**The maximum zone-centre phonon frequency without LO shift of crystals that contain niobium: a screening study**

Calculations with PBEsol in the unnamed plane-wave code are made one candidate at a time to find which of 13 crystals that contain niobium has a maximum zone-centre phonon frequency without LO shift of 305.06 cm⁻¹, within 20.00 cm⁻¹.

For each candidate, the mean nearest-neighbour distance from previous calculations is given in the table below.

```
candidate	structure	mean nearest-neighbour distance (Å)
TiNbCN	P4mm	2.15
TiNbPtRu	P4mm	2.64
Sr2NbBiO6	P4/mmm	2.22
ZrNb2CN2	P3m1	2.21
TaNbRuW	F-43m	2.74
NbAl10W	P312	2.76
Nb4CN	P2_1/m	2.16
NbSbO4	Pna2_1	1.93
Cs3NbO8	I-42m	1.89
Ta2NbSbO10	Pmm2	1.93
NbVC2	P4/mmm	2.15
TiNbRuMo	F-43m	2.70
Nb4Cu3	P6/mmm	2.55
```

Earlier results for crystals that contain niobium show that a larger mean nearest-neighbour distance mostly comes with a lower maximum zone-centre phonon frequency without LO shift. This trend guides the choice of candidates.

The calculation for ZrNb2CN2, chosen first, gives a maximum zone-centre phonon frequency without LO shift of 632.92 cm⁻¹.

With the result too high, the search turns to a larger mean nearest-neighbour distance. TiNbPtRu, with 2.64 Å, gives 296.10 cm⁻¹.

The result agrees with the target of 305.06 cm⁻¹ within the tolerance. The search ends with this crystal.